Among 8 crystals that contain germanium, one with a formation energy of −0.6048 eV/atom, within 0.0500 eV/atom, is sought. Calculations with LDA in VASP 6.6.1 are run one candidate at a time.

Earlier calculations report the volume per atom for all candidates. The values are collected in the following table.

| candidate | structure | volume per atom (Å³) |
|---|---|---|
| Ni2SiGe | Pmc2_1 | 12.19 |
| LiAlGe | half-Heusler | 17.29 |
| GeFe2O4 | spinel | 10.17 |
| Ge7C | P3m1 | 19.84 |
| GePbO4 | Pmn2_1 | 11.41 |
| Ni3PtSi3Ge | Pm | 12.74 |
| Si5GeN8 | Pm | 10.61 |
| Si3GeO8 | Immm | 8.08 |

Earlier results for crystals that contain germanium show a trend. Those with a larger volume per atom mostly have a higher formation energy. We use this to guide the choice.

The search begins with GePbO4. Its formation energy is −1.5476 eV/atom. This is under the target. Next is LiAlGe, with a larger volume per atom of 17.29 Å³. The result is −0.3413 eV/atom. Since the value is too high, we move to a smaller volume per atom. The candidate is Ni3PtSi3Ge (12.74 Å³), which gives −0.5775 eV/atom. The result is close enough to the target of −0.6048 eV/atom. This crystal is the answer, found after three runs.